## How to screen films that contain selenium for a target ionisation energy

This search goes through 9 films that contain selenium to find one with an ionisation energy of 5.862 eV, within 0.060 eV. The ionisation energy is calculated with PBE in SIESTA, one candidate at a time. These calculations start from structures that had already been relaxed with r2SCAN. Before we start, let's look at the band gap of each candidate, as found in earlier calculations.

```
candidate        crystal structure    film  band gap (eV)
Zn5TeSe2S2(100)               Imm2   6.0 Å          1.821
Cd2HgSeS2(010)                  Cm   8.3 Å          1.477
ZnCdSeS(11-20)                 R3m  10.0 Å          1.739
InCuSeS(010)                    Cc   4.0 Å          1.639
Zn5Te4Se(11-20)                R3m   4.2 Å          2.814
RbBSe3(001)                 P2_1/c   8.9 Å          1.712
Zn2SeS(11-20)                 P3m1   7.8 Å          2.777
SnPbSe2(11-20)                R-3m  17.3 Å          0.622
BaSe2(010)                    C2/c  12.0 Å          0.688
```

For films that contain selenium, earlier results show a common pattern: when the band gap is larger, the ionisation energy is mostly higher as well. Let's use that to pick candidates.

As a first try, SnPbSe2(11-20) gives 4.333 eV.

That falls short, so the next candidate is Zn5TeSe2S2(100), with a larger band gap of 1.821 eV. Its result is 5.058 eV.

This is too low, so a crystal with a larger band gap is taken next: Zn2SeS(11-20), with 2.777 eV. It gives 5.900 eV.

This crystal matches the target, which ends the search after three runs.